The question is which of 13 crystals of space group P3m1 that contain sulfur has a minimum direct gap of 1.175 eV, within 0.100 eV. I calculate the minimum direct gap with r2SCAN in GPAW 26.7.0, one candidate at a time. The table below lists the mean nearest-neighbour distance of each candidate from earlier calculations.

```
candidate    mean nearest-neighbour distance (Å)
LiScS2                                     2.451
Cd3HgSe2S2                                 2.588
HgSnS2                                     2.841
ZnCd2SeS2                                  2.480
Mg2Zn2SeS3                                 2.395
Zn3Hg3Te5S                                 2.648
Cd4Hg2Se5S                                 2.631
MgZn2S3                                    2.345
Zn3Pb3Te5S                                 2.741
Mg3HgTe2S2                                 2.579
Zn5HgTe3S3                                 2.464
LiSbS2                                     2.516
Mg2Zn4Se3S3                                2.402
```

Earlier results for crystals of space group P3m1 that contain sulfur show that those with a larger mean nearest-neighbour distance mostly have a smaller minimum direct gap. This relation guides the choice among the candidates.

Starting with MgZn2S3, I obtain a minimum direct gap of 2.920 eV.

Since the result is above the target, I picked a crystal with a larger mean nearest-neighbour distance: Cd3HgSe2S2, at 2.588 Å. It gives 0.676 eV.

From the last two runs, a straight line reaches the target at a mean nearest-neighbour distance of about 2.534 Å. I took LiSbS2 (2.516 Å), the nearest one left, and got 1.095 eV.

This is the crystal I was looking for, so the search ends here.